**Setting the volume per atom of AlIn3O6 (R3) by adjusting the biaxial strain in the (0001) plane**

Here the goal is a volume per atom of 11.97 Å³ for AlIn3O6 (R3), within 0.02 Å³, and the setting to vary is biaxial strain in the (0001) plane. All runs use PET-OMat-S in UPET 0.3.1. Settings other than -1.6, -0.8, 0, +0.8 and +1.6 % could not be run, so only those values are covered.

A first run at +1.6 % yields 12.19 Å³.

Given that stretching a crystal usually gives it more volume and that the result is too high, 0 % is next. That run returned 11.97 Å³. That is within tolerance of the target, so the search stops here.